Calculations with PBE+D3(BJ) (unnamed code) were run on one candidate after the other to find which of 13 crystals of space group Cm that contain sulfur has an effective hole mass of 0.723 mₑ, with a tolerance of 0.030 mₑ. For reference, the table below lists the minimum direct gap of all candidates, taken from earlier calculations.

| candidate | minimum direct gap (eV) |
|---|---|
| ZrHf2Se4S2 | 0.599 |
| In6TeSe2S3 | 0.401 |
| W4Te3S5 | 0.994 |
| W2Mo2SeS7 | 1.482 |
| In4TeSeS2 | 0.485 |
| Hf3SeS5 | 0.845 |
| Al6TeSe2S3 | 1.441 |
| Mo4TeSe4S3 | 1.078 |
| Ga6TeSe2S3 | 0.973 |
| WMo3Se6S2 | 1.208 |
| Ga6Se5S | 0.927 |
| In8Se7S | 0.339 |
| Al8Se7S | 1.269 |

The choice of candidates was guided by earlier results for crystals of space group Cm that contain sulfur, in which those with a larger minimum direct gap mostly show a larger effective hole mass.

First in line is Ga6Se5S, yielding 0.249 mₑ. Since the value is below the target, the next choice is W2Mo2SeS7, whose minimum direct gap is larger at 1.482 eV. The result is 0.704 mₑ. Hence this crystal is the one being looked for, and no further candidates need to be examined.